For Ga2SbAs (P-4m2), the pressure is varied until the minimum direct gap is within 0.01 eV of 0.51 eV. All runs use MS2 in VASP. All structures had been relaxed beforehand using PBEsol. The data set contains runs at 0, 0.5, 1 and 2 GPa and at no other settings.

Starting value: 0.32 eV at 0 GPa.

The search started at an end of the setting range. That run gave a value below the target, so the remaining candidates all lie on one side of it. 1 GPa is next and gives 0.42 eV.

Fitting a straight line to the last two results puts the target near 1.90 GPa. The run at 2 GPa, the closest available setting, gives 0.51 eV.

The result matches 0.51 eV within the tolerance. The search ends after three runs.